**Finding the biaxial strain in the (001) plane that gives AlP (zinc blende) the wanted in-plane stress**

We want to find the biaxial strain in the (001) plane that brings the in-plane stress of AlP (zinc blende) to 1.21 GPa, within 0.10 GPa. The in-plane stress is calculated with PBEsol, using VASP 6.6.1. Calculations can be run only at the following settings: -1, -0.5, +0.5 and +1 %.

Starting at +0.5 %, the calculation gives 0.62 GPa.

With the result too low, the choice of the next setting follows from the fact that more stretching needs more tensile stress. Running +1 % gives 1.22 GPa.

With this result inside the tolerance, the search for 1.21 GPa is complete after two runs.